Which of 13 crystals that contain rhenium has a density of 6.93 g/cm³, within 0.50 g/cm³? I calculate the density with PBE in VASP, one candidate at a time. For all candidates, the mean atomic mass is known in advance:

| candidate | structure | mean atomic mass (u) |
|---|---|---|
| Ba2ReTe4 | P6/mmm | 139 |
| ReCl | P4/nmm | 111 |
| ReP | NiAs type | 109 |
| KRe3 | P4/mmm | 149 |
| ReCl3 | Pm-3n | 73 |
| OsRe2 | P6/mmm | 188 |
| NbRe2 | P6/mmm | 155 |
| K2SmReO6 | Fm-3m | 51 |
| RbRe2 | P6/mmm | 153 |
| ReP2 | CdI2 type | 83 |
| CaRe2 | fluorite | 137 |
| HgRe3 | Cu3Au type | 190 |
| IrReS4 | F-43m | 84 |

Among crystals that contain rhenium, those with a higher mean atomic mass have mostly shown a higher density in earlier results. I relied on this when selecting candidates.

Starting with ReCl, I obtain a density of 11.45 g/cm³.

That is too high, so I take a crystal with a lower mean atomic mass next: ReCl3, with 73 u. It gives 6.62 g/cm³.

ReCl3 meets the target with 6.62 g/cm³, after two runs.